### Search among films that contain nitrogen for a target band gap

Among 9 films that contain nitrogen, one with a band gap of 2.137 eV is sought. The tolerance is 0.080 eV. Candidates are calculated one after another with PBEsol in VASP.

The following table gives the mean nearest-neighbour distance of each candidate. The values come from earlier calculations.

| candidate | crystal structure | film | mean nearest-neighbour distance (Å) |
|---|---|---|---|
| NbNO(001) | P2_1/c | 10.2 Å | 1.9468 |
| AlGaInN3(11-20) | P3m1 | 4.6 Å | 2.0593 |
| ScGaN2(001) | Fd-3m | 8.7 Å | 2.1289 |
| TiN(001) | rock salt | 4.2 Å | 2.0322 |
| MgGaN(100) | P4/nmm | 6.3 Å | 1.9117 |
| GaAlN2(100) | Pca2_1 | 10.9 Å | 1.8536 |
| AlGa2N3(11-20) | P3m1 | 9.5 Å | 1.8757 |
| AlBN2(010) | Pmc2_1 | 10.0 Å | 1.6556 |
| HfTi4N5(010) | Immm | 8.6 Å | 2.0634 |

Within films that contain nitrogen, the band gap is mostly smaller where the mean nearest-neighbour distance is larger. This rule from earlier results directs the search.

The first run is for MgGaN(100). It gives 0.000 eV. This result is too low. A crystal with a smaller mean nearest-neighbour distance is therefore next. This is AlBN2(010), with a mean nearest-neighbour distance of 1.6556 Å. It gives 2.087 eV. The tolerance is met. The search ends after two runs.